Among 9 films that contain indium, I searched for one whose ionisation energy is 5.129 eV to within 0.030 eV. Each candidate was calculated separately with PBEsol+D3 in SIESTA 5.4.2. Structural relaxation was done separately, with PBE, before these runs.

For each candidate, the band gap from earlier calculations is as follows.

```
candidate         crystal structure    film  band gap (eV)
InCuO2(11-20)              P6_3/mmc   5.0 Å            0.3
Ga2InP3(110)                 Cmc2_1   7.8 Å            1.7
InN(11-20)                 wurtzite   5.4 Å            0.4
InAlN2(11-20)                  P3m1  10.0 Å            1.0
Al2InSb3(11-20)                P3m1   9.0 Å            0.8
AlIn2As2P(11-20)               P3m1   4.2 Å            1.8
AlIn2P3(11-20)                 P3m1   6.2 Å            0.7
InP(110)                zinc blende  16.9 Å            0.9
AlInAsP(11-20)                  R3m   8.2 Å            1.3
```

For films that contain indium, earlier results show that a larger band gap mostly goes with a higher ionisation energy, and I choose the next candidate on that basis. I started with InAlN2(11-20) and obtained 5.258 eV. To bring the value down, I picked Al2InSb3(11-20), with a smaller band gap (0.8 eV), and got 4.700 eV. By a linear estimate from the last two results, the target corresponds to a band gap near 1.0 eV. The closest candidate left is InP(110), at 0.9 eV. It gave 5.120 eV. With this result inside the tolerance, I have found the crystal, after three runs.